### Matching a given mean nearest-neighbour distance among crystals of space group I4/mmm that contain carbon

This section searches 10 crystals of space group I4/mmm that contain carbon for one whose mean nearest-neighbour distance is 1.93 Å, within 0.02 Å. Each candidate is calculated separately with PBE in GPAW 26.7.0. The mean atomic mass of each candidate is already known and is listed below.

```
candidate	mean atomic mass (u)
CaC2	21.37
Zr2WC3	67.05
BaC2	53.78
Hf2WC3	96.14
Ta2VC3	74.81
Li2YB2C	22.74
TaNb2C3	67.13
Li2CN2	10.78
Ti2WC3	52.60
LaC2	54.31
```

Previous results for crystals of space group I4/mmm that contain carbon show mean atomic mass and mean nearest-neighbour distance rising together in most cases, those with a higher mean atomic mass having a larger mean nearest-neighbour distance. This was used to direct the search.

The search begins with Ti2WC3, which gives 2.15 Å. Since the result is too high, Li2YB2C is chosen next for its lower mean atomic mass of 22.74 u. Its calculated value is 1.94 Å. This crystal is therefore the one sought.